Task: find which of 14 crystals with the Heusler structure has a Debye temperature of 348.18 K, within 8.00 K. The Debye temperature is calculated for one candidate at a time with PBEsol in VASP.

Each candidate's mean nearest-neighbour distance, as obtained in earlier calculations, is given here.

```
candidate,mean nearest-neighbour distance (Å)
Mg2AgSb,3.01
TaV2W,2.67
TiTaMo2,2.74
Sc2ZnCd,2.95
LiGa2Co,2.51
CoRu2Sn,2.65
Ga2RhRu,2.59
TaGaRu2,2.65
CrAlFe2,2.42
CsK2P,3.49
NaLi2As,2.76
LuInCu2,2.79
TiV2W,2.65
Sc2NiPd,2.77
```

For crystals with the Heusler structure, the Debye temperature is mostly lower where the mean nearest-neighbour distance is larger, according to earlier results. The next candidate is chosen on this basis.

1. The search starts with Mg2AgSb, whose Debye temperature comes out as 239.56 K.
2. Too low. A candidate with a smaller mean nearest-neighbour distance is next, TiTaMo2 (2.74 Å), which gives 281.89 K.
3. The result lies below the target, so the search moves to a smaller mean nearest-neighbour distance. Ga2RhRu, at 2.59 Å, gives 441.08 K.
4. From a straight line through the last two runs, the target lies near a mean nearest-neighbour distance of 2.68 Å. TaV2W (2.67 Å) is nearest among the rest and gives 293.17 K.
5. To raise the result, CoRu2Sn is tried, with a smaller mean nearest-neighbour distance of 2.65 Å. It gives 354.27 K.

This is the crystal being looked for. The search ends after five runs.